## Finding the biaxial strain in the (110) plane that brings TiAu4 (I4/m) to a chosen mean nearest-neighbour distance

To find where the mean nearest-neighbour distance of TiAu4 (I4/m) comes to 2.805 Å, within 0.001 Å, we vary the biaxial strain in the (110) plane and calculate each setting with r2SCAN+D3(BJ)-ATM in the unnamed code. Each candidate setting must come from this list: 0, +0.8, +1.6 and +2.4 %.

We start at +0.8 % and obtain 2.807 Å.

So far the result is too high, and physics points the way: stretching a crystal usually moves its atoms apart. The search therefore tries 0 % and obtains 2.801 Å. Between 0 % and +0.8 %, which are adjacent settings, the result passes through 2.805 Å somewhere, but neither setting lands close enough. +0.8 % gets nearest, at 2.807 Å. A straight-line estimate places the crossing at about +0.53 %.